**HfSe2 (CdI2 type): strain along [1-100] under uniaxial stress for a specified density**

The strain along [1-100] under uniaxial stress that brings the density of HfSe2 (CdI2 type) to 7.216 g/cm³ ± 0.008 g/cm³ is sought, using HSE06+D3 in VASP. The available settings are limited to -1.6, -0.8, 0, +0.8 and +1.6 %. No other values can be run.

Starting at 0 % gives 7.293 g/cm³.

The current value is too high, and stretching a crystal usually lowers its density. The search therefore moves to +1.6 %. The result there is 7.219 g/cm³. That meets the target within the tolerance. The search stops here after two runs.